## Selection of a crystal with a target volume per atom from crystals of four elements

Among 11 crystals of four elements, a crystal is sought whose volume per atom equals 22.49 Å³ to within 0.40 Å³. Candidates are calculated one after the other with SCAN in VASP. The known mean atomic masses of the candidates are listed in the table below.

```
candidate	structure	mean atomic mass (u)
LiZr4CuSb6	I-42m	97.2
NiWPb2O6	Fm-3m	75.3
Mg3SiSn2N6	P31m	35.2
LaAl2InO6	R32	40.4
Ca6AuSiN2	Fm-3m	49.4
ZrNbRu2Si2	Pm	73.7
VCo2PtSi2	P2_1/m	70.0
Ca2TiPbO6	Fm-3m	43.1
La2HS2F	P-6m2	60.3
ZrPbBi2O6	Pmm2	81.2
Y2Pt2GeSn	P-4m2	126.6
```

Earlier results for crystals of four elements show that those with a higher mean atomic mass mostly have a larger volume per atom. This guides the choice of candidates.

Starting with ZrPbBi2O6, the calculation gives a volume per atom of 17.23 Å³.

This is too low, so a crystal with a higher mean atomic mass is taken next: Y2Pt2GeSn, whose mean atomic mass is 126.6 u. It gives 22.66 Å³.

The result matches the target of 22.49 Å³, so this is the crystal that was looked for.